Which of the crystals that contain titanium reaches the wanted maximum zone-centre phonon frequency without LO shift?

Our aim is a crystal with a maximum zone-centre phonon frequency without LO shift of 172.03 cm⁻¹, within 20.00 cm⁻¹, among 15 crystals that contain titanium. We calculate candidates one after the other with MACE-MPA-0 in MACE.

The table below lists the mean atomic mass of each candidate, which is already known.

| candidate | structure | mean atomic mass (u) |
|---|---|---|
| TiTa2 | cubic Laves | 136.59 |
| Ti3AlC | Pm-3m | 36.52 |
| HfTi2SiO8 | C2/m | 35.86 |
| Ti2TaNbO8 | Pnc2 | 41.47 |
| TiTaCo2 | P4/mmm | 86.67 |
| TiCdSO2 | P4/mmm | 44.87 |
| Ti5TaO10 | Amm2 | 36.27 |
| BaEuHfTiO6 | F-43m | 61.16 |
| TiZnCu2S4 | Pmn2_1 | 46.07 |
| ZrTiSi2Ge2 | C2 | 56.75 |
| TiVO4 | P-42_1m | 27.13 |
| Ca3HfTiO7 | I4mm | 38.22 |
| ScTiPt2 | Amm2 | 120.75 |
| TiMn4Al8 | I4/mmm | 37.19 |
| TiTaNbRu3 | P4mm | 104.16 |

Among crystals that contain titanium, a higher mean atomic mass mostly goes with a lower maximum zone-centre phonon frequency without LO shift, according to earlier results. The search uses this to pick candidates.

We start with Ti3AlC, which gives 558.30 cm⁻¹.

We are above the target and move to a higher mean atomic mass: TiTaNbRu3, at 104.16 u, yields 266.77 cm⁻¹.

A linear estimate from the last two results suggests a mean atomic mass of roughly 126.14 u. The closest remaining candidate is ScTiPt2, with 120.75 u, whose calculation yielded 217.90 cm⁻¹.

By linear estimate from the last two results, the target lies near a mean atomic mass of 136.32 u. The closest remaining candidate, TiTa2 at 136.59 u, gives 182.03 cm⁻¹.

The result for TiTa2, 182.03 cm⁻¹, meets the target of 172.03 cm⁻¹, so we stop here.